## Adjustment of pressure to set the density of states near the Fermi level of Pd (fcc)

The pressure is sought at which Pd (fcc) has a density of states near the Fermi level of 2.13 states/eV per atom, with a tolerance of 0.01 states/eV per atom. Calculations with LDA in PySCF 2.15.1 decide the question. The atomic positions and cell shapes come from an earlier relaxation with PBE. Calculations are available only at the following settings: 0, 5, 10 and 20 GPa.

Run 1: at 0 GPa, result 2.26 states/eV per atom.

With 10 GPa, the next run gives 2.13 states/eV per atom. This setting was chosen because the first run, made at the outermost available setting, gave a value above the target, which leaves settings on one side only.

The deviation from 2.13 states/eV per atom is within the tolerance. The search is complete after two runs.